Tuning the band gap of Zn3CdSe2S2 (P3m1) by biaxial strain in the (0001) plane

Aim: to find the biaxial strain in the (0001) plane at which the band gap of Zn3CdSe2S2 (P3m1) reaches 0.533 eV, within 0.020 eV. Method: WC calculations in GPAW 26.7.0. Only the settings -3.6, -2.4, -1.2 and 0 % are available for the calculations.

At -1.2 % the first result is 0.646 eV.

The result lies above the target. A single run cannot indicate the direction of change, so a second is made at 0 %, returning 0.697 eV.

Estimate (straight line through the last two runs): about -3.9 %. Next run at -3.6 %, nearest available. Result: 0.482 eV.

On a linear estimate the target lies at about -2.7 %. Of the settings available, -2.4 % is nearest. It gives 0.575 eV.

No setting meets the tolerance. The target of 0.533 eV lies between the results for the neighbouring settings -3.6 % and -2.4 %, but neither result is close enough. The nearer is -2.4 %, with 0.575 eV. A straight line between the two results reaches the target at about -2.9 %.